We want the strain along [110] under uniaxial stress at which the volume per atom of TmVO4 (I4_1/amd) reaches 13.45 Å³, within 0.01 Å³, and we find it with PBE calculations in VASP. We can only run calculations at -2, -1, 0, +1 and +2 %, so those are the settings we have to work with.

We begin with 0 %, which gives 13.42 Å³.

Right now we are too low. Here the physics helps: stretching a crystal usually gives it more volume. That points us to +1 %, which gives 13.45 Å³. Close enough: the result sits within the tolerance, so the search ends here.